Calculations with SevenNet-l3i5 in SevenNet are used to determine the share of Ca replaced by Sr at which Ca4Al6O13 (I-43m) has a maximum zone-centre vibration frequency of 854.84 cm⁻¹, to within 1.00 cm⁻¹. No settings other than 25, 50, 75 and 100 % were considered in the runs.

At 100 %, the initial run returns 859.12 cm⁻¹. A value that is too high at the very end of the range leaves only one direction open. The search accordingly moves to 50 %, where the result is 847.51 cm⁻¹. A straight line through the last two runs reaches the target at about 82 %. The nearest available setting is 75 %, which gives 855.48 cm⁻¹. This meets the target of 854.84 cm⁻¹ within the tolerance, which concludes the search after three runs.